Problem: which of 11 crystals of space group Pmm2 has a mean nearest-neighbour distance of 3.02 Å, to within 0.02 Å? We calculate the mean nearest-neighbour distance with PET-OMat-S in UPET 0.3.1, one candidate at a time.

The table lists the mean atomic mass of the candidates, which is known in advance.

```
candidate    mean atomic mass (u)
Al4Sb3P                      63.0
LuHfNbAl                    118.3
Co6CuPd                      65.4
GaTlAsP                      95.0
Ga3SbAsP                     72.8
ZrNbCN                       52.5
Cd2Hg2SeS3                  100.1
Al3Ru2W3                    104.3
In2B2AsN3                    46.0
NbCrN2                       43.2
Fe2CoPt2Ir3                 142.2
```

For crystals of space group Pmm2, earlier results suggest a simple rule: a higher mean atomic mass usually means a larger mean nearest-neighbour distance. We let this rule steer the search. For Ga3SbAsP, the first crystal we calculate, the mean nearest-neighbour distance is 2.50 Å. The result is below target, so LuHfNbAl, with a higher mean atomic mass of 118.3 u, is next. It gives 3.01 Å. The search ends here, since this is the crystal we wanted.